I need the strain along [0001] under uniaxial stress at which ZnS (P6_3mc) has a transverse strain of 0.37 %, with a tolerance of 0.03 %. To find it I ran PBE calculations in GPAW at several settings. For this check, calculations are possible at -1.5, -0.75, +0.75 and +1.5 % only, and I cannot add intermediate settings.

My first setting was +1.5 %, which gives -0.34 %. The value so far is too low. Since a crystal that is stretched in one direction usually shrinks across it, I moved to +0.75 %, which gave -0.17 %. A linear estimate from the last two points puts the target near -1.63 %. I ran the closest setting, -1.5 %, and got 0.36 %. This meets the target: at -1.5 % the result is 0.36 %. The search took three runs.